Tuning the static permittivity of LaAlO3 (R-3c) by biaxial strain in the (0001) plane

We want the biaxial strain in the (0001) plane at which LaAlO3 (R-3c) has a static permittivity of 26.5, to within 0.2. To find it we run PBEsol in Quantum ESPRESSO at several settings. Runs are possible only at -4.5, -3, -1.5 and 0 %.

The first run, at 0 %, gives 26.8.

Because the first run already used an extreme setting and its value was too high, the search can only move in one direction. We tried -1.5 % next, which gives 26.0.

The search ends without a match. The target of 26.5 lies between the results for -1.5 % and 0 %, which are neighbouring settings, but neither result is within the tolerance. The closer one is 0 %, with 26.8. A straight line between the two results reaches the target at about -0.6 %.